Finding the strain along [010] under uniaxial stress that gives Ba2SI2 (Ibam) the wanted band gap

This part looks for the strain along [010] under uniaxial stress that gives Ba2SI2 (Ibam) a band gap of 2.858 eV, within 0.010 eV. All runs use PBE in VASP 6.6.1. Calculations are only available at the following settings: -3, -1.5, 0, +1.5 and +3 %.

At 0 %, the first run gives 2.727 eV. The result is too low, and with just one run the direction is unclear. We therefore try +3 %, which gives 2.635 eV. A straight line through the last two runs reaches the target at about -4.3 %. The nearest available setting is -3 %, which gives 2.859 eV. That falls within the tolerance, which finishes the search after three runs.